The task is to find the strain along [1-100] under uniaxial stress that brings the minimum direct gap of GaAlP2 (P3m1) to 1.53 eV within 0.02 eV. I use PBE in SIESTA 5.4.2 for each run. The structures used here had already been relaxed with PBEsol. The settings available to me are -1, 0, +1 and +2 %, and nothing in between.

The first run, at 0 %, gives 1.66 eV.

This is too high, and one run does not tell me which way to go, so I try -1 %. It gives 1.67 eV.

The direction was wrong, so my next run is at +2 %, on the opposite side, giving 1.46 eV.

A linear estimate from the last two runs puts the target at about +1.0 %. I use the nearest setting, +1 %, and obtain 1.57 eV.

Between the neighbouring settings +1 % and +2 % the result passes the target of 1.53 eV, but neither comes close enough. The nearest is +1 % at 1.57 eV. Interpolating linearly, I estimate the target would be reached at about +1.4 %.